## Selecting from crystals of space group P6_3/mmc by Young's modulus

Which of 10 crystals of space group P6_3/mmc has a Young's modulus of 57.9 GPa within 9.0 GPa? The Young's modulus is calculated with SevenNet-l3i5 in SevenNet, one candidate at a time.

Earlier calculations give the following values of volume per atom for the candidates.

| candidate | volume per atom (Å³) |
|---|---|
| Ta3Al3C5 | 11.294 |
| Ta2Al3Ni | 14.777 |
| HfMo2N3 | 10.956 |
| Ti3InN2 | 12.803 |
| Ti3AlN2 | 11.988 |
| NaLiS2 | 19.525 |
| NaBeAs | 19.127 |
| NiIrGe | 13.108 |
| Li2S | 14.319 |
| Ti3GaN2 | 11.895 |

Earlier results for crystals of space group P6_3/mmc show that those with a larger volume per atom mostly have a lower Young's modulus, which guides the choice.

The search begins with Ti3AlN2, with a Young's modulus of 250.9 GPa. Being too high, the result calls for a larger volume per atom. NaBeAs, with 19.127 Å³, gives 61.7 GPa. It is thus the crystal sought, identified after two runs.